**Target volume per atom for Co9S8 (Fm-3m) and the biaxial strain in the (001) plane that gets there**

For Co9S8 (Fm-3m), at which biaxial strain in the (001) plane does the volume per atom come to 14.053 Å³ within 0.020 Å³? This is settled by PBE calculations in VASP. Runs can only be done at 0, +0.75, +1.5 and +2.25 %. Nothing in between is available.

Starting at 0 %, the result is 13.796 Å³. Because stretching a crystal usually gives it more volume, and the current value is too low, +1.5 % is the setting to try next. It gives 14.061 Å³. That is near enough to 14.053 Å³. Search finished after two runs. Between the runs, an interpolation puts the exact value of 14.053 Å³ at about +1.455 %.